The question is at which pressure the Fermi velocity of CoSi2 (fluorite) reaches 8.06 ×10⁵ m/s, within 0.02 ×10⁵ m/s. This can be answered with calculations using r2SCAN in the unnamed code. The set of settings is fixed at 0, 3, 6 and 12 GPa, and runs outside that set are not possible.

At 0 GPa the result is 7.90 ×10⁵ m/s. At an end of the range, the first value was too low. There is nothing further out to try, so the search steps inward to 3 GPa, where the value is 7.99 ×10⁵ m/s. Fitting a straight line to the last two runs gives roughly 5.3 GPa. Taking the nearest available setting, 6 GPa, the result is 8.07 ×10⁵ m/s. That falls within the tolerance around the target, which ends the search.